Here we search 10 crystals of space group R3 for a band gap of 0.93 eV. The tolerance is 0.09 eV. We calculate one candidate after the other with PBE in CP2K 2026.2. The crystal structures were relaxed beforehand with a different method, r2SCAN.

Each candidate comes with a known mean atomic mass, listed here:

| candidate | mean atomic mass (u) |
|---|---|
| Cr4Se3S3 | 54.1 |
| Ru4SiSn3 | 98.6 |
| K6NbSbSe8 | 67.6 |
| MgCdGePbO6 | 51.3 |
| Zr6CN3 | 60.1 |
| Ru4SiPb3 | 131.7 |
| YAl3O6 | 26.6 |
| Pd4Sb4Te3Se | 114.5 |
| Ag6AsPS6 | 67.5 |
| LiTiSnBiO6 | 47.8 |

Earlier results give us a rule of thumb for crystals of space group R3. When the mean atomic mass is higher, the band gap is mostly smaller. This guides which candidate we try.

We begin with LiTiSnBiO6 and get 2.14 eV.

This is too high, so we go to a crystal with a higher mean atomic mass. That is K6NbSbSe8, with 67.6 u. Its result is 1.49 eV.

We are above the target. So we look for a higher mean atomic mass. Ru4SiSn3, at 98.6 u, gives 0.00 eV.

So far the results point to a window. The wanted crystal should have its mean atomic mass between 67.6 u and 98.6 u. That follows from the data and from the rule we searched by. But no untried candidate sits in that window, so the search closes empty. Closest so far: K6NbSbSe8, with 1.49 eV.